Searching crystals of three elements for a chosen effective hole mass

We search among 11 crystals of three elements for one with an effective hole mass of 0.9 mₑ. A difference of 0.1 mₑ is allowed. Each candidate is calculated in turn with r2SCAN in the unnamed code.

We already have the band gap for all candidates from earlier calculations. They are listed below.

```
candidate          band gap (eV)
CsIBr2 (R-3m)               2.15
SrBeO2 (Cmcm)               4.18
K7LiO4 (P-43m)              2.27
MgTiSe3 (R-3)               0.60
Si7GeC8 (Pm)                2.37
Be4Se3O (P-43m)             2.06
CsMgBi (P4/nmm)             1.00
HfGeO4 (P-42_1m)            3.26
LiInTe2 (R3m)               0.37
VAg3O4 (I-42m)              0.86
Ba3Ga2O6 (I4/mmm)           1.38
```

Among crystals of three elements, a larger band gap mostly goes with a larger effective hole mass. Earlier results show this. It guides our choice. We begin with CsMgBi and obtain 0.4 mₑ. The result is too low. A crystal with a larger band gap should help. We choose Be4Se3O, at 2.06 eV, and get 0.5 mₑ. The value is below the target. Next comes Si7GeC8, whose band gap is larger at 2.37 eV. The result is 0.7 mₑ. This lies below the target. So we move to a larger band gap. HfGeO4 has 3.26 eV and gives 2.0 mₑ. The search ends here without a match. From the results so far and the rule behind the search, the wanted crystal should have a band gap between 2.37 eV and 3.26 eV. No untried candidate falls in that range. The closest result was that of Si7GeC8, at 0.7 mₑ.